Co3S4 (Fd-3m): the biaxial strain in the (001) plane for a given mean nearest-neighbour distance

Wanted is the biaxial strain in the (001) plane at which the mean nearest-neighbour distance of Co3S4 (Fd-3m) comes to 2.1473 Å, give or take 0.0020 Å. The answer comes from calculations with PET-MAD-S 1.6 in UPET 0.3.1. Results can be obtained at -2, -1, 0, +1 and +2 % only.

The search begins at 0 %, which gives 2.1516 Å. So far the value is too high. It is known that stretching a crystal usually moves its atoms apart. This points to −2 % as the next setting. The result is 2.1302 Å. The runs at −2 % and 0 % bracket the target. The next run is at −1 %, which lies between the two. It gives 2.1407 Å. No setting meets the target. The target 2.1473 Å falls between the results for −1 % and 0 %, which are neighbours. Both miss the tolerance. The nearer one is 0 %, at 2.1516 Å. Linear interpolation gives about −0.4 %.